This search covers 11 crystals of space group P-43m. The target is a transverse speed of sound of 3.10 km/s, within 0.10 km/s, and each candidate gets its own PBE run in VASP.

We already have the volume per atom of every candidate from earlier calculations. The table shows them.

| candidate | volume per atom (Å³) |
|---|---|
| Si4GeC3 | 12.9 |
| LiZnN | 10.4 |
| Hf3TiO8 | 10.9 |
| Li4ZnCd3P4 | 18.3 |
| Ag4SO | 22.2 |
| MgZn3Se4 | 24.4 |
| Sn5C3 | 20.9 |
| SrLi3AlTe4 | 31.9 |
| Al3GaP4 | 20.9 |
| Al3GaSb4 | 30.2 |
| Sc3GaN4 | 14.0 |

Among crystals of space group P-43m, volume per atom and transverse speed of sound mostly move in opposite directions: a larger volume per atom tends to mean a lower transverse speed of sound. This guides our choice.

1. First candidate: MgZn3Se4, with 2.24 km/s.
2. That falls short. A smaller volume per atom should help, so we take Sn5C3 with 20.9 Å³. It yields 2.37 km/s.
3. Since the result is too low, the next candidate has a smaller volume per atom: Li4ZnCd3P4, at 18.3 Å³, giving 3.05 km/s.

This is the crystal we wanted. We stop here.